In this exercise, the transverse speed of sound of 8 crystals that contain aluminium is calculated one at a time with PBEsol in VASP 6.6.1 until one comes within 0.070 km/s of 3.417 km/s.

Known from earlier calculations, the mean nearest-neighbour distance of each candidate is given in the following table.

\begin{tabular}{lr}
\hline
candidate & mean nearest-neighbour distance (Å) \\
\hline
AlAgTe2 (P-4m2) & 2.67 \\
Al2GaInO6 (P-3m1) & 1.92 \\
Y2AlGaO6 (R3) & 1.97 \\
AlB4Sb4N (R3m) & 2.09 \\
Sc2AlGaSe6 (R3) & 2.57 \\
Al5Cu (C2/m) & 2.75 \\
NbAlO4 (P2/c) & 1.89 \\
Al3In2BN6 (P1) & 1.81 \\
\hline
\end{tabular}

For crystals that contain aluminium, the mean nearest-neighbour distance and the transverse speed of sound mostly move in opposite directions in earlier results, with a larger mean nearest-neighbour distance going with a lower transverse speed of sound. The choice below follows this.

We start with NbAlO4. Its transverse speed of sound comes out as 4.254 km/s. Too high. A larger mean nearest-neighbour distance is needed, so AlB4Sb4N (2.09 Å) is next, giving 3.526 km/s. Since the result is too high, we pick a crystal with a larger mean nearest-neighbour distance, namely Sc2AlGaSe6 (2.57 Å), and get 2.495 km/s. No untried candidate has a mean nearest-neighbour distance between 2.09 Å and 2.57 Å, which is where the results so far and the search rule place the wanted crystal. With that, the search is over after three runs. The nearest value came from AlB4Sb4N: 3.526 km/s.